At which share of Sn replaced by Si does the density of Ti4PdPt3Sn4 (P-43m) reach 8.750 g/cm³, within 0.070 g/cm³? I answer this question with PET-OMAD-S calculations in UPET 0.3.1. The settings at which I am able to carry out runs are 0, 25, 50, 75 and 100 %.

The first run, at 0 %, gives 9.710 g/cm³. My first run used a setting at the end of the range, and its value came out too high. Only settings on one side remain, so I try 50 % next, which gives 9.081 g/cm³. From the last two runs, a straight line suggests about 76 %. I take 75 %, the nearest available setting, which gives 8.715 g/cm³. This result lies within the tolerance of the target value, so no further run is needed.